We search for the biaxial strain in the (001) plane that brings the mean nearest-neighbour distance of Ba2ZrTiO6 (Fm-3m) to 2.1798 Å within 0.0020 Å, using PBEsol in the unnamed code. Runs are available at -2, -1, 0, +1 and +2 % and at no other setting.

At 0 %, the first calculation yields 2.1688 Å. The value so far is too low. Since stretching a crystal usually moves its atoms apart, the search moves to +2 %, which gives 2.1788 Å. With this the search reaches 2.1798 Å within the tolerance and stops.